Our question is which of 11 crystals of space group R-3m has a Fermi velocity of 2.8 ×10⁵ m/s, allowing a tolerance of 0.2 ×10⁵ m/s. We calculate the Fermi velocity with r2SCAN+rVV10 in VASP, one candidate after another. The following table lists the candidates together with their mean atomic mass, which is already known.

```
candidate,mean atomic mass (u)
TaO2,71
W2SiC,102
YCl,62
TaS2,82
ZrBr,86
Ni3Pd,71
NbO2,42
TlAuO2,108
Mo2SiC,58
ScCl,40
PtIr,194
```

For crystals of space group R-3m, earlier results suggest that a higher mean atomic mass usually goes together with a higher Fermi velocity. This gives us a useful hint about which candidate to try next.

For Mo2SiC, the first candidate, the result is 4.2 ×10⁵ m/s.

To bring the value down toward the target, we pick a crystal with a lower mean atomic mass, namely ScCl with 40 u. It yields 1.1 ×10⁵ m/s.

Estimate by straight line: mean atomic mass ≈ 50 u. Next NbO2 (42 u): 2.9 ×10⁵ m/s.

We have found a suitable crystal: NbO2, with 2.9 ×10⁵ m/s, after three runs in total.